A search over pressure for a given lattice parameter a in Ge2TeSe (R-3m)

The aim here is a lattice parameter a of 4.1219 Å for Ge2TeSe (R-3m), accurate to 0.0020 Å, and the setting to vary is the pressure. All runs use PBE in GPAW 26.7.0. The calculations are limited to a fixed set of settings, namely 0, 0.5, 1 and 1.5 GPa, and no values in between are available.

The first calculation is done at 1 GPa. It gives 4.0990 Å.
The value so far is too low. Since pressure usually shortens the lattice parameters, the next setting should lie on the side this indicates, and so we take 0 GPa, which gives 4.1231 Å.
The result is close enough to the target of 4.1219 Å, and no further runs are needed.